Calculations with WC, performed in GPAW, are used to determine the biaxial strain in the (001) plane at which InCuSe2 (P-4m2) attains a maximum zone-centre phonon frequency without LO shift of 211.75 cm⁻¹, to within 0.80 cm⁻¹. The set of settings at which calculations were possible is limited to -2, -1, 0, +1 and +2 %.

The starting point is 0 %, for which the calculation returns 207.64 cm⁻¹.

The result falls short of the target, but one run alone does not show which way to move. A second run at +2 % gives 199.36 cm⁻¹.

On a linear estimate from the last two points, the target should be reached at roughly -1.0 %. At -1 %, the nearest setting available, the calculation gives 211.80 cm⁻¹.

The result is therefore within the tolerance, and the search concludes.